This search goes through 13 films with (100) faces that contain oxygen to find one whose electron affinity is 4.186 eV, within 0.200 eV. Candidates are run one at a time with LDA in GPAW 26.7.0.

Earlier calculations give the band gap of each candidate, listed in the table below.

```
candidate      crystal structure    film  band gap (eV)
SrTiO3(100)               I4/mcm   5.4 Å            3.2
ZrO2(100)               P4_2/nmc   8.9 Å            3.1
ZrHfO4(100)                 Pmmn   7.1 Å            3.4
CO2(100)                P4_12_12   8.0 Å            4.3
TiO2(100)                   Pbcn   6.8 Å            2.6
SnSiO4(100)              P-42_1m   8.9 Å            2.0
HfGeO4(100)                 Cmmm  12.9 Å            1.2
GeO2(100)                 rutile  11.0 Å            2.2
TiSnO4(100)                I-4m2   5.7 Å            2.2
Mg3Zn2O5(100)               C2/m  17.1 Å            0.1
MgZn2O3(100)                C2/m   8.9 Å            0.5
AlGaO3(100)                 C2/m  11.5 Å            3.2
HfTiO4(100)                I-4m2   3.9 Å            3.7
```

In earlier results for films with (100) faces that contain oxygen, the electron affinity has mostly been smaller where the band gap is larger, so the band gap serves as a guide for picking candidates. For the first candidate, GeO2(100), the calculation gives 6.498 eV. The result is above the target. We move to a crystal with a larger band gap, CO2(100) at 4.3 eV, and obtain 4.101 eV. Its result is within the tolerance, so the search stops here with this crystal as the answer.